## Screening crystals that contain silicon for a given effective electron mass

Which of these 9 crystals that contain silicon comes to an effective electron mass of 0.41 mₑ, within 0.01 mₑ? Each is calculated in turn with SCAN using GPAW. A relaxation with PBE preceded these calculations and fixed the structures. For each candidate, the band gap is already known from previous calculations:

| candidate | band gap (eV) |
|---|---|
| HfSiO4 (Cmmm) | 2.398 |
| SnSiO4 (F-43m) | 3.473 |
| SiGeO4 (F-43m) | 4.754 |
| ZrSiO4 (F-43m) | 5.378 |
| SiSnC2 (P6_3mc) | 1.347 |
| SnSiO4 (P6_3mc) | 3.474 |
| HfSiO4 (F-43m) | 5.305 |
| Hf2SiGeO8 (Immm) | 2.057 |
| SiC (P6_3mc) | 2.581 |

For crystals that contain silicon, previous calculations show a trend: the band gap and the effective electron mass mostly rise together. A larger band gap therefore suggests a larger effective electron mass. The calculation for HfSiO4 (F-43m), the first candidate, gives 0.64 mₑ. Since the value exceeds the target, HfSiO4 (Cmmm) follows, with a smaller band gap of 2.398 eV. It yields 0.54 mₑ. To lower the result, we choose SiSnC2, whose band gap of 1.347 eV is smaller. The calculation gives 0.31 mₑ. The last two results, joined by a straight line, reach the target at a band gap of about 1.804 eV. Next comes Hf2SiGeO8, the closest left at 2.057 eV, which gives 0.41 mₑ. Its value matches the target of 0.41 mₑ within the tolerance, so this is the crystal the search looked for.